This search looks for a band gap of 1.29 eV, within 0.05 eV, among 11 crystals of space group Pmm2 that contain phosphorus, calculating one candidate at a time with HSE06 in VASP. The crystal structures were relaxed beforehand with r2SCAN.

The table lists the known mean atomic mass of each candidate.

\begin{tabular}{lr}
\hline
candidate & mean atomic mass (u) \\
\hline
GaBAsP & 46.61 \\
In4BiSbP2 & 106.50 \\
Mo2AsP & 74.45 \\
Al6Sb5P & 66.81 \\
In6Sb5P & 110.72 \\
GaIn3P4 & 67.26 \\
GaInAsP & 72.61 \\
Ga3In3Sb2As2P2 & 84.08 \\
Ga6Sb5P & 88.18 \\
AlGaIn2SbP3 & 67.63 \\
SrPbPBr & 101.42 \\
\hline
\end{tabular}

The choice draws on earlier results for crystals of space group Pmm2 that contain phosphorus: there, a higher mean atomic mass usually comes with a smaller band gap.

The first run, on GaInAsP, yields 1.12 eV.

A lower mean atomic mass should raise the result, so Al6Sb5P (66.81 u) follows and gives 1.26 eV.

This crystal is the one sought, and the search ends.